**Finding the pressure that gives HfSeS (C2/m) a target maximum zone-centre phonon frequency without LO shift**

This work finds, by PET-MAD-S 1.6+D3(BJ) calculations with UPET 0.3.1, the pressure for which the maximum zone-centre phonon frequency without LO shift of HfSeS (C2/m) equals 315 cm⁻¹ to within 1 cm⁻¹. We considered exclusively the values 0, 1.5, 3, 4.5 and 6 GPa.

At 0 GPa, the initial calculation yields 308 cm⁻¹. Starting from the outermost setting produced a result that was too low. This leaves one side of the range, and 3 GPa is tried next, giving 315 cm⁻¹. This value is within the tolerance, and the search stops here after two runs.